### Mean nearest-neighbour distance of ZnCdTe2 (P3m1) as a function of biaxial strain in the (0001) plane

The aim is to find the biaxial strain in the (0001) plane at which ZnCdTe2 (P3m1) has a mean nearest-neighbour distance of 2.7079 Å to within 0.0010 Å. Each run is a PBE calculation in VASP 6.6.1. Runs are restricted to -2.4, -1.6, -0.8 and 0 %, with no intermediate settings possible.

Starting from -0.8 % gives 2.7223 Å. Because stretching a crystal usually moves its atoms apart, a value that is too high points to -1.6 % as the next setting. That run gives 2.7151 Å. The last two runs, joined by a straight line, point to about -2.40 %. At -2.4 %, the nearest setting available, the result is 2.7080 Å. That matches the target of 2.7079 Å within the tolerance, and the search stops here.